### Finding the strain along [010] under uniaxial stress that gives CoNiPdSi6 (Imm2) a chosen transverse strain

This example asks at which strain along [010] under uniaxial stress the transverse strain of CoNiPdSi6 (Imm2) equals 0.8 %, to within 0.1 %. We answer it by calculations in MACE 0.3.16 with MACE-MPA-0. Calculations are available only at the following settings: -1.6, -0.8, +0.8 and +1.6 %.

At +0.8 %, the first calculation gives −0.4 %.

The value so far is too low. Since a crystal that is stretched in one direction usually shrinks across it, the next setting should lie on the side this indicates, so we try −1.6 %. It gives 0.8 %. That is close enough to 0.8 %, and the search stops after two runs.